At which pressure does the density of HfTiPb2O6 (P4/mmm) reach 9.60 g/cm³, within 0.03 g/cm³? Calculations with PBE in VASP answer this. Only the values 0, 2.5, 5 and 10 GPa can be sampled in the calculations.

At 2.5 GPa, the first run gives 9.22 g/cm³.
The value is too low at this point. We moved to 5 GPa, since pressure raises the density. The new value is 9.35 g/cm³.
From a straight line through the last two points, the target lies at about 9.8 GPa. The run at 10 GPa gives 9.59 g/cm³.
The value is within the tolerance. No further runs are needed. The search took three runs.